# Finding the strain along [001] under uniaxial stress that gives HfCoNiSi2 (I-4m2) a chosen uniaxial stress

The question here is which strain along [001] under uniaxial stress brings the uniaxial stress of HfCoNiSi2 (I-4m2) to -5.4 GPa, with a tolerance of 0.6 GPa. The runs were done with PBE in VASP 6.6.1. We can run the calculations at -3, -1.5, +1.5 and +3 %, and at no other settings.

Starting at +3 %, we get 5.5 GPa.
So far the result is too high, and more stretching needs more tensile stress. That points to +1.5 % as the next setting. It gives 2.9 GPa.
A straight line through the last two runs reaches the target at about -3.3 %. The nearest available setting is -3 %, which gives -5.7 GPa.
The result lies within the tolerance, and the search is done after three runs.